This workflow looks for the share of Ge replaced by C that brings the lattice parameter b of Si5Ge6Sn (Cm) to 3.9895 Å, with a tolerance of 0.0400 Å. The calculations use GFN1-xTB in tblite. Calculations are possible at 0, 16.7, 50 and 100 %. Settings in between these values are not covered.

Starting at 100 %, the calculation returns 3.1816 Å. The first run used the setting at one end of the available range, and its result was too low. Only settings on one side of it remain, so the next run uses 50 %, which gives 3.6044 Å. A linear estimate from the last two results places the target near 4 %. The next run is therefore at 0 %, the closest setting available, and it gives 4.0708 Å. The target falls between the results for 0 % and 50 %, so a setting between them is chosen next: 16.7 %, which gives 3.9662 Å. With this result inside the tolerance, the workflow stops, having used four runs in total.